# Finding the biaxial strain in the (001) plane that gives ZrTiPb2O6 (Pmm2) the wanted density

Here the target is a density of 7.793 g/cm³ for ZrTiPb2O6 (Pmm2), within 0.008 g/cm³, and the quantity we vary is the biaxial strain in the (001) plane. Calculations are done with PBEsol in VASP. Keep in mind that calculations are available only at 0, +1.5, +3 and +4.5 %, so the answer has to be one of these settings.

A first run at 0 % gives 7.940 g/cm³. So far the result is too high. Recall that stretching a crystal usually lowers its density. Following that, we try +1.5 % next and obtain 7.903 g/cm³. The last step went the right way but not far enough, so we go further, to +4.5 %. This gives 7.788 g/cm³. The answer is +4.5 %: the result there, 7.788 g/cm³, meets the target. In total, three runs were needed. Interpolated between the runs we made, the setting for exactly 7.793 g/cm³ is about +4.37 %.